Among 10 crystals of four elements, I looked for one with a band gap of 0.881 eV within 0.100 eV, calculating the band gap with PBEsol in GPAW for one candidate at a time. Before these calculations, I had relaxed all structures with PBE. The following table lists the mean atomic mass, already known for every candidate.

\begin{tabular}{lrr}
\hline
candidate & structure & mean atomic mass (u) \\
\hline
TaNbRe2Si8 & P-1 & 72.6 \\
CaIrS2O & Cmcm & 62.5 \\
Sc2AlGaN4 & Cm & 30.3 \\
WMoSi3Ge & Amm2 & 72.8 \\
Si3Ge2SnC2 & P3m1 & 46.5 \\
MgWH2O5 & P-1 & 32.2 \\
La2YScO6 & P3m1 & 50.8 \\
GaCuPCl & I2\_12\_12\_1 & 49.9 \\
ZnHg2Te2S & P3m1 & 125.6 \\
Li6LaYP4 & P2/m & 32.8 \\
\hline
\end{tabular}

Among crystals of four elements, a higher mean atomic mass has in earlier calculations mostly gone together with a smaller band gap, and I relied on this to choose the next candidate.

My first calculation was for CaIrS2O, giving 0.000 eV.

With the result too low, I selected Si3Ge2SnC2, which has a lower mean atomic mass of 46.5 u. It yielded 0.000 eV.

This is too low, so I turned to a crystal with a lower mean atomic mass: Sc2AlGaN4, whose mean atomic mass is 30.3 u. It gave 0.942 eV.

With 0.942 eV, Sc2AlGaN4 lies within the tolerance of the target. The search took three runs.